Finding a crystal with the right mean nearest-neighbour distance among crystals that contain scandium

We want to find, among 14 crystals that contain scandium, a crystal with a mean nearest-neighbour distance of 2.2303 Å, allowing 0.0300 Å either way. The mean nearest-neighbour distance is calculated for one candidate after another with PBEsol in VASP 6.6.1. Before starting, it helps to list what we already know: the mean atomic mass of every candidate.

<table>
<tr><th>candidate</th><th>structure</th><th>mean atomic mass (u)</th></tr>
<tr><td>ScAlIn2N4</td><td>C2/m</td><td>44.7</td></tr>
<tr><td>ScAl2As3</td><td>P-6m2</td><td>53.9</td></tr>
<tr><td>Sc2AlIn3N6</td><td>Pmm2</td><td>45.4</td></tr>
<tr><td>YSc4BN6</td><td>P4mm</td><td>30.3</td></tr>
<tr><td>ScAlGa2O6</td><td>R3</td><td>30.7</td></tr>
<tr><td>YSc4N5</td><td>I4/mmm</td><td>33.9</td></tr>
<tr><td>La2Sc2SiSn</td><td>I4mm</td><td>85.8</td></tr>
<tr><td>ScGa2</td><td>cubic Laves</td><td>61.5</td></tr>
<tr><td>ScInO3</td><td>I4/mcm</td><td>41.6</td></tr>
<tr><td>ScGaPt2</td><td>Heusler</td><td>126.2</td></tr>
<tr><td>MgSc2S4</td><td>spinel</td><td>34.6</td></tr>
<tr><td>YScAlInO6</td><td>R3</td><td>37.2</td></tr>
<tr><td>Y2ScAlO6</td><td>P4/mmm</td><td>34.6</td></tr>
<tr><td>Sc2Al2GaN5</td><td>R-3m</td><td>28.4</td></tr>
</table>

Among crystals that contain scandium, earlier results show that the mean nearest-neighbour distance is mostly larger when the mean atomic mass is higher. This guides our choice of candidate.

1. Our first calculation is for MgSc2S4, with a result of 2.4737 Å.
2. The result is above the target. Following the rule of thumb, we move to a lower mean atomic mass and choose Sc2Al2GaN5 (28.4 u), which gives 2.1155 Å.
3. From a linear estimate through the last two points, the target lay near a mean atomic mass of 30.4 u. The nearest candidate left was YSc4BN6, with 30.3 u. Its result was 1.9345 Å.
4. The rule of thumb did not hold for YSc4BN6, whose result moved away from the target. Other things besides the mean atomic mass play a role, so the search goes on. To bring the value up toward the target, we try YSc4N5, with a higher mean atomic mass of 33.9 u. The result is 2.2130 Å.

This is within the tolerance of the target, so this crystal is the one we were looking for.